Step by step: screening crystals that contain tantalum for their density

Our question: among 15 crystals that contain tantalum, which one has a density of 15.80 g/cm³, to within 0.30 g/cm³? Each candidate is calculated separately with r2SCAN in VASP 6.6.1. Each candidate's mean atomic mass is known in advance and appears in the table.

\begin{tabular}{lrr}
\hline
candidate & structure & mean atomic mass (u) \\
\hline
TaO & rock salt & 98 \\
Ta3Ru & Cmcm & 161 \\
TaNb3P4 & Cm & 73 \\
TaCo3Ru3Mo & P4mm & 95 \\
LiTaO3 & R3c & 47 \\
TaNbP2 & R-3m & 84 \\
TaNb3As4 & Cm & 95 \\
Hf2TaC3 & C2/m & 96 \\
HfTa3O8 & C2/m & 71 \\
BaTaNO2 & P4/mmm & 73 \\
TiTaC & R3m & 80 \\
Ta2VCN2 & Pm & 75 \\
TaNb2N3 & P-3m1 & 68 \\
TaAl & P4/mmm & 104 \\
Ta2PtW & Ama2 & 185 \\
\hline
\end{tabular}

Earlier results for crystals that contain tantalum show that those with a higher mean atomic mass mostly have a higher density. We can use this to guide our choice. Our first calculation is for TaNb2N3, with a result of 10.55 g/cm³. The result is below the target. Following the rule of thumb, we move to a higher mean atomic mass and choose TaAl (104 u), which gives 10.41 g/cm³. For TaAl the value went the wrong way, which the rule of thumb did not predict. This shows the mean atomic mass is only part of the story, and the search continues. Since the value falls short, we look for a higher mean atomic mass. Ta3Ru has 161 u, and its result is 15.83 g/cm³. This lies within the tolerance, so the search ends with this crystal.